## Band gap among crystals of space group C2

Task: among 16 crystals of space group C2, find one with a band gap of 3.75 eV, within 0.20 eV. Each candidate is calculated in turn with r2SCAN in VASP. The geometries used here were relaxed with another method, PBE.

The mean atomic mass of each candidate is already known:

| candidate | mean atomic mass (u) |
|---|---|
| CsCrP2Se7 | 73 |
| LaTa2AlSe8 | 97 |
| Li2TaNbO6 | 38 |
| TaNbBi2 | 173 |
| LaLuTa2O8 | 67 |
| Si2SnO6 | 30 |
| Ta3Si5Ge | 84 |
| Ge2CO6 | 28 |
| Hf2Nb4B3C2 | 71 |
| Na2BiSbO4 | 55 |
| SiSn3S8 | 53 |
| Hf4NbAlC6 | 75 |
| TiCdSi2O7 | 30 |
| Mg2Te3C2O3 | 50 |
| ScTaGe3Pb | 108 |
| Ti3GeO8 | 29 |

For crystals of space group C2, those with a higher mean atomic mass mostly have a smaller band gap. This guides the choice. The calculation for SiSn3S8 comes first. It gives a band gap of 2.48 eV. The result is below the target. We pick a crystal with a lower mean atomic mass. This is Ge2CO6, at 28 u. It gives 3.96 eV. That is too high. So a crystal with a higher mean atomic mass is next: Si2SnO6, with 30 u. It gives 3.81 eV. So this is the crystal we wanted. It meets 3.75 eV.